**Search over pressure for a given mean nearest-neighbour distance of LuYSi2O7 (C2)**

For LuYSi2O7 (C2), the pressure is sought at which the mean nearest-neighbour distance equals 1.7341 Å within 0.0008 Å. The search uses PBEsol as implemented in VASP. It should be borne in mind that the workflow permits runs at 0, 1.5, 3, 4.5 and 6 GPa alone.

At 0 GPa, the starting point, the result is 1.7421 Å. It is known that pressure usually brings the atoms closer together. With the present value too high, the search therefore moves to 1.5 GPa, which returns 1.7380 Å.

Fitting a straight line to the last two results puts the target at roughly 2.9 GPa. The closest setting that can be used is 3 GPa, and it gives 1.7340 Å. The target is reached to within tolerance, and the search ends.